This section seeks the biaxial strain in the (001) plane for which MnS (I-4m2) attains an in-plane stress of 1.20 GPa, allowing a deviation of 0.10 GPa. The in-plane stress is calculated with PBE using VASP 6.6.1. Runs were possible at -2, -1, +1 and +2 % only, and the discussion below is confined to these settings.

The first calculation, at −1 %, gives −0.58 GPa. At +2 %, the calculation gives 1.15 GPa. This setting was selected because the preceding value was too low and because more stretching needs more tensile stress. This lies within the tolerance, and the search therefore ends after two runs.